This entry documents a search among 10 crystals with the rock-salt structure for a maximum zone-centre phonon frequency without LO shift of 314.3 cm⁻¹ (tolerance 10.0 cm⁻¹), evaluating candidates individually with LAK in VASP. For reference, the volumes per atom of the candidates, taken from earlier calculations, are as follows.

<table>
<tr><th>candidate</th><th>volume per atom (Å³)</th></tr>
<tr><td>CsI</td><td>58.35</td></tr>
<tr><td>CdO</td><td>13.70</td></tr>
<tr><td>CsCl</td><td>42.21</td></tr>
<tr><td>YTe</td><td>30.51</td></tr>
<tr><td>AlN</td><td>8.23</td></tr>
<tr><td>TaN</td><td>10.93</td></tr>
<tr><td>BaS</td><td>33.93</td></tr>
<tr><td>TiN</td><td>9.76</td></tr>
<tr><td>ScN</td><td>11.62</td></tr>
<tr><td>LaTe</td><td>35.94</td></tr>
</table>

In earlier results for crystals with the rock-salt structure, the maximum zone-centre phonon frequency without LO shift was mostly lower when the volume per atom was larger. This tendency is used to select among the candidates.

The first candidate is TiN, with a maximum zone-centre phonon frequency without LO shift of 532.1 cm⁻¹. The value is above the target. Next comes a crystal with a larger volume per atom: BaS, at 33.93 Å³. Its result is 146.1 cm⁻¹. This result is too low. A crystal with a smaller volume per atom is therefore next. This is CdO, with a volume per atom of 13.70 Å³. It gives 263.0 cm⁻¹. Since the result is below target, TaN is chosen for its smaller volume per atom of 10.93 Å³. It gives 378.4 cm⁻¹. As the result exceeds the target, the next candidate should have a larger volume per atom. ScN, with 11.62 Å³, yields 314.8 cm⁻¹. The search therefore ends with this crystal, having required five runs in total.